Target: an electron affinity of 5.887 eV, within 0.100 eV, among 15 sheets that contain tin. Each candidate is calculated in turn with rev-vdW-DF2 in VASP. Each candidate's band gap, as obtained in earlier calculations, is given in the table.

| candidate | form | band gap (eV) |
|---|---|---|
| GeSnPCl | 2 layers | 1.00 |
| Sn3Se4S2 | single layer | 0.78 |
| MnSnCl6 | single layer | 1.16 |
| PtSnS4 | 3 layers | 0.86 |
| GeSnS3 | 2 layers | 1.49 |
| ZrSnF6 | single layer | 4.88 |
| HfSn2Se5S | single layer | 0.29 |
| MgSnO2 | single layer | 1.91 |
| HfSnS4 | 2 layers | 0.20 |
| PtSnP2Se6 | single layer | 0.98 |
| CdSnP2S6 | single layer | 1.94 |
| NiSnBr6 | 2 layers | 1.06 |
| SnSe2 | 4 layers | 0.50 |
| SnF4 | single layer | 3.91 |
| ZrSn2Se6 | 2 layers | 0.19 |

Earlier results for sheets that contain tin show that those with a larger band gap mostly have a smaller electron affinity, which guides the choice.

We start with PtSnP2Se6, which gives 4.619 eV. Too low, so we move to a smaller band gap: ZrSn2Se6, with 0.19 eV, gives 5.840 eV. The result meets the target of 5.887 eV within tolerance, and the search ends with this crystal after two runs.